Goal: find the pressure at which the Fermi velocity of HfTiO2 (R-3m) reaches 4.301 ×10⁵ m/s, within 0.020 ×10⁵ m/s. Calculations with PBEsol in GPAW answer this. The settings open to us are limited to 0, 5, 10 and 15 GPa.

A first calculation at 0 GPa yields 4.078 ×10⁵ m/s. Since the first run was at the end of the range and already came out too low, the search can move in one direction only. 10 GPa gives 4.298 ×10⁵ m/s. Target reached within the tolerance after two runs, so no further runs are needed.